# Biaxial strain in the (001) plane needed for a target volume per atom of ScCu2 (I4/mmm)

Which biaxial strain in the (001) plane brings the volume per atom of ScCu2 (I4/mmm) to 15.353 Å³, within 0.030 Å³? Calculations with PBE+rVV10L, done in VASP 6.6.1, settle this. The choice of setting is limited to -1.6, -0.8, 0, +0.8 and +1.6 %.

The first run, at 0 %, gives 15.101 Å³. Result so far: too low. From physics, stretching a crystal usually gives it more volume. The search therefore continues with +0.8 %, which gives 15.232 Å³.

The last two runs define a straight line. It meets the target near +1.54 %. The closest setting is +1.6 %, which gives 15.370 Å³. This is close enough. The search stops.